### NbC (rock salt): lattice parameter b as controlled by share of Nb replaced by V

The aim is to find the share of Nb replaced by V at which NbC (rock salt) has a lattice parameter b of 2.9446 Å (tolerance 0.0100 Å). Calculations were run with PBE in VASP 6.6.1. The available settings are limited to 0, 33.3, 66.7 and 100 %.

Starting at 0 %, the value obtained is 3.1894 Å.

The first run used a setting at one end of the available range, and its value was too high. Only settings on one side therefore remain, and the next is 66.7 %, which gives 3.0299 Å.

Moving further in the same direction, to 100 %, gives 2.9438 Å.

As this is close enough to the target of 2.9446 Å, no further runs were needed.